For Cu (fcc), the share of Cu replaced by Be is varied until the lattice parameter a comes to 3.5646 Å within 0.0009 Å. Runs use UPET with PET-OMAD-S. Calculations can be run at 0, 1.85, 3.7 and 6.25 % and at no other settings.

At 1.85 %, the first calculation gives 3.5587 Å.

The result lies below the target, and a single run gives no direction. The run at 0 % gives 3.5641 Å.

With this result inside the tolerance, the search for 3.5646 Å is complete.